## Finding the biaxial strain in the (0001) plane that gives Ga3InSe3S (P3m1) a chosen volume per atom

For Ga3InSe3S (P3m1), we search for the biaxial strain in the (0001) plane that gives a volume per atom of 24.099 Å³, within 0.050 Å³, using PBE+D3(BJ) as implemented in Quantum ESPRESSO. We compute this quantity only at -1.6, -0.8, 0, +0.8 and +1.6 %.

The search begins at 0 %, which yields 24.644 Å³. With the current value too high, we turn to -1.6 %, because stretching a crystal usually gives it more volume. This run yields 24.092 Å³. This result lies within the tolerance, and the search ends.